**Finding the pressure that sets the lattice parameter a of TiS2 (rutile)**

This search looks for the pressure at which TiS2 (rutile) has a lattice parameter a of 5.758 Å, within 0.005 Å. Each run uses PBEsol in the unnamed plane-wave code. Runs are available only at 0, 2, 4 and 6 GPa.

The first run, at 0 GPa, gives 5.833 Å. The last result was too high. The next setting was chosen on the side indicated by a known effect. That effect is that pressure usually shortens the lattice parameters. With 2 GPa, the value is 5.794 Å. A straight line through the last two results meets the target near 3.8 GPa. The run at 4 GPa gives 5.759 Å. This is within the tolerance of the target, so the search stops.